My aim was to find a crystal among 12 crystals that contain gold with a mean nearest-neighbour distance of 2.85 Å, allowing a deviation of 0.01 Å. Each candidate was calculated separately with PET-OMat-S in UPET 0.3.1. The table below lists the mean atomic mass of each candidate, which was already known.

```
candidate   structure  mean atomic mass (u)
AuPdBi8          C222                   198
GaAu2Sn2Sb      P-4m2                   137
CuAu3Pd          P3m1                   152
InAu4Bi            R3                   185
CrAuS2           R-3m                    78
Ni2AgAu          C2/m                   106
Al4NiAu          Cccm                    61
Cu2AuI3          P3m1                   117
Cd3CoAgAu3       P4mm                   137
Au4Mo            C2/m                   177
AuIr          WC type                   195
CuAgAuSn         P3m1                   122
```

Since earlier results for crystals that contain gold show that a higher mean atomic mass mostly means a larger mean nearest-neighbour distance, I used the mean atomic mass to decide where to look next.

1. I began the search with InAu4Bi and obtained 2.91 Å.
2. Because the result was too high, I looked for a lower mean atomic mass and chose Au4Mo at 177 u. I got 2.85 Å.

So this is the crystal I was searching for, and I stopped at this point.